Which of these 8 crystals of space group I4/mmm that contain nitrogen has a volume per atom of 16.0 Å³, give or take 0.5 Å³? One candidate at a time, TPSS calculations in VASP answer that. Already known for every crystal is the mean atomic mass, given in the table below.

```
candidate  mean atomic mass (u)
Ca2ZnN2                   34.71
GaIn2N3                   56.90
Ba2BeN2                   62.34
Ba2CaN2                   68.55
Al2GaN3                   27.62
Sc2GaN3                   33.61
Ba2ZnN2                   73.61
Sr2ZnN2                   53.73
```

For crystals of space group I4/mmm that contain nitrogen, earlier results suggest that a higher mean atomic mass usually comes with a larger volume per atom, so the choice follows that trend. Starting with Sr2ZnN2, the result is 19.2 Å³. Too high. Moving to a lower mean atomic mass, the next candidate is Ca2ZnN2 at 34.71 u, giving 16.2 Å³. It falls within the tolerance, so the crystal has been found.